**Screening crystals that contain carbon by elastic constant C33**

The question: which of 8 crystals that contain carbon has an elastic constant C33 of 518.7 GPa, within 20.0 GPa? We calculate the elastic constant C33 with MACE-MPA-0 in MACE, one candidate at a time. Earlier calculations give us the formation energy of every candidate, listed below.

```
candidate            formation energy (eV/atom)
Ta3Nb3B4C2 (P-3m1)                       -0.614
NbV3C4 (P4/mmm)                          -0.414
Hf2TiC2N (I4mm)                          -1.267
Mn3Ga2Fe3C2 (P-4m2)                      -0.101
HfTi2C3 (P-3m1)                          -0.881
GeSn2C (P3m1)                             0.572
ScMnBC (P4mm)                            -0.289
Si3Ge2Sn2C3 (P3m1)                        0.403
```

For crystals that contain carbon, earlier results suggest a simple rule: a higher formation energy mostly means a lower elastic constant C33. We follow it here.

Our first calculation, for Mn3Ga2Fe3C2, gives 304.1 GPa. That is too low, so next we take a crystal with a lower formation energy: HfTi2C3, whose formation energy is -0.881 eV/atom. It gives 503.2 GPa. That does it: HfTi2C3 gives 503.2 GPa, within tolerance, after two runs.